## Selection of a crystal by electron affinity from films that contain boron

This search looked for a crystal among 11 films that contain boron whose electron affinity came to 4.331 eV within 0.030 eV, calculating each candidate in turn with HSE06 in VASP 6.6.1. Structural relaxation had been carried out earlier with a different method, PBE.

The band gap of each candidate was known from earlier calculations and is listed in the table below.

```
candidate           crystal structure                    film  band gap (eV)
Al5B5Sb2As8(11-20)                  –  9 Å, Sb at the surface           1.03
Al5B5As8P2(11-20)                   –   9 Å, P at the surface           1.03
AlGa2B2P5(11-20)                  R3m                   7.2 Å           1.66
BP(110)                   zinc blende                  11.3 Å           1.05
B2SbP(110)                          –   8 Å, P at the surface           0.76
Al2BAs3(11-20)                   P3m1                   3.8 Å           2.31
BN(10-10)                    wurtzite                  11.1 Å           5.22
AlB2AsP2(11-20)                  P3m1                   3.5 Å           2.23
Ga2BAs3(100)                     Imm2                   7.6 Å           1.27
B6P(0001)                        R-3m                   7.9 Å           2.24
InBPN(11-20)                      R3m                   8.5 Å           0.90
```

For films that contain boron, earlier results showed that the electron affinity was mostly smaller where the band gap was larger. The search made use of this. Al2BAs3(11-20) was calculated first and gave 3.629 eV. Since the value was below the target, the search moved to a smaller band gap with Al5B5Sb2As8(11-20), at 1.03 eV, which gave 4.134 eV. The result fell short of the target, and B2SbP(110), whose band gap was 0.76 eV, was chosen for its smaller band gap. It gave 4.466 eV. A linear estimate through the last two results suggested a band gap near 0.87 eV. The nearest remaining candidate, InBPN(11-20) at 0.90 eV, yielded 4.316 eV. This crystal was the one sought, and no further candidates were examined.